The task is to find which of 15 crystals of three elements has a density of 3.00 g/cm³, within 0.40 g/cm³. We shall calculate the density with PBE in Quantum ESPRESSO 7.5, taking one candidate after another. The table below lists the mean atomic mass of each candidate, which is already known.

```
candidate              mean atomic mass (u)
LiMgAs (half-Heusler)                    35
TaCo6W (P-6m2)                           90
VWGe4 (P4/mmm)                           88
CoNiPt2 (Pmm2)                          127
Y4P2S3 (P-43m)                           57
Nb3VB4 (Pm)                              47
Co2SO (P-6m2)                            41
Hf3V2N5 (Immm)                           71
AlTlF4 (I4/mcm)                          51
HfCo3P2 (P6/mmm)                         70
NaLiC2 (C2/c)                            13
Ge2Sn3C (I-4m2)                          86
Ba2Br2O (Cmmm)                           90
NiPdGe2 (Pmn2_1)                         78
MgZn4S5 (R3m)                            45
```

For crystals of three elements, earlier results suggest that the density is mostly higher where the mean atomic mass is higher. This is our guide in choosing the next candidate.

First, AlTlF4: the calculation gives 5.80 g/cm³.

We are above the target, so we go to LiMgAs, whose mean atomic mass is lower at 35 u. This gives 2.95 g/cm³.

This is close enough, so this crystal is our answer after two runs.